I was looking for one among 14 crystals that contain potassium with a density of 1.14 g/cm³, to within 0.20 g/cm³. Each candidate was calculated in turn in VASP 6.6.1 using PBE.

Each candidate's mean atomic mass was known in advance and is given here.

\begin{tabular}{lrr}
\hline
candidate & structure & mean atomic mass (u) \\
\hline
KS7 & Fm-3m & 32.9 \\
K3TbTe2 & P6/mmm & 88.6 \\
KNaBi2O6 & P4/mmm & 57.6 \\
KZnI3 & P4mm & 97.0 \\
KLa & R-3m & 89.0 \\
KI & rock salt & 83.0 \\
K2Ru2B & P4mm & 58.2 \\
KCl & zinc blende & 37.3 \\
KZr & Pmma & 65.2 \\
KF & P4/mmm & 29.0 \\
K3H & P6\_3/mmc & 29.6 \\
K5P3 & P6/mmm & 36.1 \\
KH & P6\_3/mmc & 20.1 \\
KSrRe4 & F-43m & 145.3 \\
\hline
\end{tabular}

I relied on a trend seen in earlier results for crystals that contain potassium: a higher mean atomic mass mostly came with a higher density.

The first candidate was KNaBi2O6, and its density came out as 6.25 g/cm³.

Since the value was too high, I went for KH, with a lower mean atomic mass of 20.1 u. It came out at 1.22 g/cm³.

The result was within the tolerance, so the search among the crystals ended here after two runs.